From a pool of 8 crystals that contain oxygen, one candidate at a time is calculated with LDA in ABINIT, with the goal of finding a band gap of 2.560 eV to within 0.040 eV. The table below lists the previously known mean atomic mass of each candidate.

```
candidate	mean atomic mass (u)
Hf3TiO8 (Pmm2)	59
HfPbSO2 (P4/mmm)	90
Sr2HfTiO6 (Amm2)	50
PbTiO3 (P4mm)	61
TiOF2 (P4/mmm)	25
Li8SnO6 (P6_3cm)	18
PbTiO3 (cubic perovskite)	61
BaTi2PbO6 (P4mm)	54
```

Earlier results for crystals that contain oxygen indicate that those with a higher mean atomic mass mostly have a smaller band gap, and this trend guides the choice of candidates.

The search starts with Hf3TiO8, yielding 2.513 eV.

With the value too low, a lower mean atomic mass is sought, and BaTi2PbO6 (54 u) is selected. It returns 1.878 eV.

The result for BaTi2PbO6 moved away from the target, contrary to the rule of thumb, indicating that the mean atomic mass alone does not determine the outcome. The search therefore continues. Since the result lies below the target, the next candidate should have a lower mean atomic mass. The choice is TiOF2 (25 u), giving 2.153 eV.

The result is below the target, so Li8SnO6, with a lower mean atomic mass of 18 u, is calculated next and gives 2.536 eV.

After four runs, Li8SnO6 is found to give 2.536 eV, within tolerance of the target.